Tuning the mean nearest-neighbour distance of Ga2TeSe (P-6m2) through the strain along [11-20] under uniaxial stress

The mean nearest-neighbour distance of Ga2TeSe (P-6m2) is to be brought to 2.5135 Å, within 0.0004 Å, by choice of the strain along [11-20] under uniaxial stress. Runs at several settings are calculated with PBE+D3(BJ) in GPAW. No settings other than -2.4, -1.6, -0.8 and 0 % are accessible for the runs.

First, 0 % is tried. This gives 2.5165 Å.

Because stretching a crystal usually moves its atoms apart, a value that is too high indicates on which side the next setting should lie. The setting -0.8 % was taken and yielded 2.5135 Å.

This result is accepted, as it falls within the tolerance of the target. The search required two runs.